**Searching films with (110) faces that contain nitrogen for a target ionisation energy**

Question: which of 15 films with (110) faces that contain nitrogen reaches an ionisation energy of 6.029 eV, within 0.100 eV? I answer it one calculation at a time, with LDA in VASP 6.6.1. I start from the mean nearest-neighbour distances calculated earlier for each candidate.

| candidate | crystal structure | film | mean nearest-neighbour distance (Å) |
|---|---|---|---|
| ScInN2(110) | P4/mmm | 4.5 Å | 2.167 |
| Si6SbN5O3(110) | – | 14 Å, Sb at the surface | 1.716 |
| Al2Ga3N5(110) | – | 8 Å, Al at the surface | 1.858 |
| In3P2N(110) | – | 12 Å, N at the surface | 2.327 |
| ScAlN2(110) | P4/mmm | 6.4 Å | 2.049 |
| LiSi2N3(110) | Cmc2_1 | 4.6 Å | 1.715 |
| Ga3B2N5(110) | – | 8 Å, B at the surface | 1.699 |
| LuScAl2N4(110) | – | 8 Å, Lu at the surface | 2.042 |
| YScAl2N4(110) | – | 8 Å, Y at the surface | 2.043 |
| GaN(110) | zinc blende | 6.3 Å | 1.868 |
| LaLuN2(110) | P4/mmm | 5.0 Å | 2.246 |
| Si6PN5O3(110) | – | 14 Å, P at the surface | 1.687 |
| InAlN2(110) | I-42d | 6.6 Å | 1.888 |
| BN(110) | zinc blende | 12.8 Å | 1.522 |
| Si6AsN5O3(110) | – | 14 Å, As at the surface | 1.701 |

For films with (110) faces that contain nitrogen, I know from earlier results that the ionisation energy is mostly lower when the mean nearest-neighbour distance is larger. I pick candidates accordingly.

1. LuScAl2N4(110) comes first. It gives 2.714 eV.
2. Below target. The next choice is BN(110), with a smaller mean nearest-neighbour distance of 1.522 Å, giving 6.922 eV.
3. A straight line through the last two results puts the target at a mean nearest-neighbour distance of about 1.632 Å. Of those left, Si6PN5O3(110) comes nearest, at 1.687 Å. It gives 5.975 eV.

That is the crystal sought. I needed three runs to find it.